# Searching crystals that contain platinum for a target density of states near the Fermi level

Among 13 crystals that contain platinum, the crystal with a density of states near the Fermi level of 0.40 states/eV per atom, within 0.02 states/eV per atom, was searched for by calculating candidates individually with PBE+rVV10L in VASP 6.6.1.

The table below gives the volume per atom of every candidate as known from previous calculations.

```
candidate             volume per atom (Å³)
Al4Pt (I4/mmm)                        15.7
Al2Pt (antifluorite)                  17.4
Ta3Pt5W2 (P4/mmm)                     16.0
AuPt (WC type)                        16.5
Fe6NiPt (P4/mmm)                      12.2
Mn2FePt (P4/mmm)                      12.8
ZnPt3 (Cu3Au type)                    15.0
InPt3 (Cu3Au type)                    16.4
NiCu6Pt (P4/mmm)                      12.2
AuPt (CsCl type)                      16.6
PtSe2 (CdI2 type)                     20.8
Co6NiPt (P4/mmm)                      11.4
NiPtMo6 (P4/mmm)                      14.9
```

Earlier data for crystals that contain platinum suggest that the volume per atom and the density of states near the Fermi level vary in opposite directions: where the volume per atom is larger, the density of states near the Fermi level is mostly lower. The choice of candidates followed this pattern.

The search started with Co6NiPt, yielding 1.13 states/eV per atom.

With the result above the target, the search moved to Al2Pt, whose volume per atom is larger at 17.4 Å³, and obtained 0.40 states/eV per atom.

This crystal thus satisfies the target of 0.40 states/eV per atom and concludes the search.